To find which of 14 crystals of space group I-42m that contain tellurium has an elastic constant C44 of 6.57 GPa within 0.70 GPa, candidates are calculated one at a time with PBEsol in VASP 6.6.1.

Earlier calculations provide the formation energy for all candidates, shown in the table.

| candidate | formation energy (eV/atom) |
|---|---|
| Li2HgSiTe4 | −0.42 |
| Zn2AlAgTe4 | −0.34 |
| AlCd2AgTe4 | −0.34 |
| Mg2AlAuTe4 | −0.52 |
| AlCd2CuTe4 | −0.32 |
| Ag2HgSiTe4 | −0.06 |
| CdAg2SiTe4 | −0.12 |
| Tl2HgSiTe4 | −0.18 |
| K2HgSnTe4 | −0.55 |
| AlCd2AuTe4 | −0.30 |
| Na2CdSnTe4 | −0.50 |
| Mg2AlCuTe4 | −0.53 |
| In4GeSb2Te | −0.08 |
| In4GeBi2Te | −0.01 |

In earlier results for crystals of space group I-42m that contain tellurium, formation energy and elastic constant C44 have mostly risen together, a higher formation energy going with a higher elastic constant C44. This helps decide which candidate to try.

The search starts with Zn2AlAgTe4, whose elastic constant C44 comes out as 28.00 GPa. Too high, so Mg2AlCuTe4 is tried next, with a lower formation energy of −0.53 eV/atom. Its result is 19.91 GPa. The result is above the target. The next candidate, K2HgSnTe4, has a lower formation energy of −0.55 eV/atom and gives 6.92 GPa. This crystal is the one that was looked for, so the search ends after three runs.